### A search for surface energy among films with (001) faces that contain tellurium

Target: a surface energy of 0.79 J/m², within 0.02 J/m². Candidates: 9 films with (001) faces that contain tellurium. Method: SevenNet-0 in SevenNet, one calculation per candidate.

For every candidate, earlier calculations provide the mean nearest-neighbour distance, listed below.

```
candidate      crystal structure    film  mean nearest-neighbour distance (Å)
Nb4AlTe8(001)              F-43m  11.2 Å                                 2.71
FeTe2(001)                  Pnnm   5.8 Å                                 2.42
LaTe(001)              rock salt   6.4 Å                                 3.21
ReTeS(001)                 F-43m  10.2 Å                                 2.47
PbTe(001)              rock salt   9.7 Å                                 3.18
InTe(001)              rock salt  18.9 Å                                 3.03
RuTe2(001)                  Pa-3   9.6 Å                                 2.60
Rh3Te4(001)                 C2/m  11.9 Å                                 2.60
LaSbTe(001)               P4/nmm   9.4 Å                                 3.26
```

Previous results for films with (001) faces that contain tellurium point to a simple pattern. Where the mean nearest-neighbour distance is larger, the surface energy is mostly lower, and the search follows that. For the first candidate, InTe(001), the calculated surface energy is 0.09 J/m². Below target. Next is FeTe2(001), chosen for its smaller mean nearest-neighbour distance (2.42 Å), and it gives 0.79 J/m². That matches 0.79 J/m² closely enough, so this crystal is the one.